Calculations with r2SCAN in GPAW are used to find the biaxial strain in the (0001) plane at which the Fermi velocity of MoP (WC type) equals 6.789 ×10⁵ m/s to within 0.030 ×10⁵ m/s. Within this work, runs are possible at -2.4, -1.6, -0.8 and 0 % and at no other settings.

At 0 %, the first run yields 6.311 ×10⁵ m/s. Because the opening run already used the outermost setting and came out too low, the search could move in one direction only. The next run used -0.8 %, with the result 6.553 ×10⁵ m/s. According to a linear estimate from the last two runs, the target lies near -1.58 %. The closest available setting, -1.6 %, gives 6.770 ×10⁵ m/s. With this value inside the tolerance, the search is complete after three runs.